Which of 10 crystals that contain germanium has a volume per atom of 20.2 Å³, within 0.3 Å³? We calculate the volume per atom for one candidate at a time with PET-MAD-S 1.6 in UPET 0.3.1.

Each candidate's mean atomic mass is already known. It is listed below.

```
candidate	structure	mean atomic mass (u)
Si4Ge3C	P-43m	42.8
Y3GeF5	P-62m	48.3
Si3Ge4Sn2C	Cm	62.4
Ge6Te2Se3S	C2/m	80.0
Ge7Se5S2	Immm	69.1
TiSiGe	F222	49.5
HfTiCu2Ge2	Cmmm	83.1
ZnBeGe2As2P2	C2	53.9
LaRu2Ge2	I4/mmm	97.3
PtGe4Te3Se2	Cm	102.6
```

In earlier results for crystals that contain germanium, the mean atomic mass and the volume per atom mostly rise together. A higher mean atomic mass points to a larger volume per atom. This guides the search.

We start with Ge7Se5S2. It gives 21.7 Å³. Too high. We pick a candidate with a lower mean atomic mass, Si3Ge4Sn2C (62.4 u). The result is 21.1 Å³. A straight line through the last two results puts the target at a mean atomic mass of about 52.3 u. Among those left, ZnBeGe2As2P2 comes nearest (53.9 u). It gives 20.0 Å³. This is the one that was looked for. The search stops after three runs.